### PtAs2 (Pa-3): share of Pt replaced by Pd required for a target formation energy

For PtAs2 (Pa-3), the aim is a formation energy of −0.5302 eV/atom, within 0.0090 eV/atom, by adjusting the share of Pt replaced by Pd. Each run is calculated with PBEsol in GPAW. Calculations are available only at 0, 25, 50, 75 and 100 %.

At 25 %, the first run yields −0.4899 eV/atom. The value exceeds the target, and the way to go is not yet known. A run at 50 % gives −0.4441 eV/atom. A straight line through the last two runs reaches the target at about 3 %. The nearest available setting, 0 %, gives −0.5360 eV/atom. The search thus ends after three runs, the target of −0.5302 eV/atom being met within the tolerance.